Target mean nearest-neighbour distance for Si3C (R3m): search over thickness of a film with (11-20) faces

At which thickness of a film with (11-20) faces does the mean nearest-neighbour distance of Si3C (R3m) reach 2.0028 Å, within 0.0010 Å? We answer this with PET-OMAD-S calculations in UPET. Only the settings 6.6, 9.9, 13.2 and 16.5 Å can be computed, and the search is restricted to them.

We start at 6.6 Å and obtain 1.9825 Å. Run one was made at the edge of the available settings. Its value was too low, which leaves settings on one side only. Setting 13.2 Å comes next and gives 2.0030 Å. That meets the target of 2.0028 Å within the tolerance. The search ends after two runs.